Target: volume per atom of Ba2ZrTaO6 (P4/mmm) equal to 13.886 Å³, within 0.030 Å³. The pressure needed is found from PBEsol calculations in GPAW 26.7.0. No settings other than 0, 2.5, 5 and 7.5 GPa can be run.

A first run at 0 GPa gives 14.086 Å³. The value so far is too high. Since pressure lowers the volume per atom, the next setting was taken on the side this indicates: 2.5 GPa, which gave 13.895 Å³. The result lies within the tolerance of the target, so the search was ended after two runs.